For AlAs (zinc blende), we want the biaxial strain in the (001) plane at which its minimum direct gap equals 1.670 eV within 0.010 eV. Runs with PBEsol in GPAW settle this. Only the settings -1.5, -0.75, 0, +0.75 and +1.5 % were available for the calculations.

The search begins at 0 %, with a result of 1.883 eV. Since the value is too high and one run leaves the direction open, we add a run at −0.75 %, giving 1.915 eV. The step went in the wrong direction. We turn around and run at +1.5 %, which gives 1.673 eV. That is close enough to the target of 1.670 eV, and the search stops after three runs.